The task is to determine the biaxial strain in the (100) plane at which the maximum zone-centre phonon frequency without LO shift of Mg2AlCuSe4 (I-42m) reaches 348.5 cm⁻¹, within 0.3 cm⁻¹. This is addressed by calculations with r2SCAN in the unnamed code. Calculations are available only at the following settings: -3, -1.5, 0, +1.5 and +3 %.

At 0 %, the initial run gives 349.1 cm⁻¹. Since the result exceeds the target and the direction is not yet known, a further run is made at −3 %, giving 361.4 cm⁻¹. Since the last step was in the wrong direction, the search turns to +1.5 %, on the opposite side, which yields 348.3 cm⁻¹. The result is close enough to the target, and the search stops after three runs. By interpolation between the runs, a value of exactly 348.5 cm⁻¹ corresponds to about +1.13 %.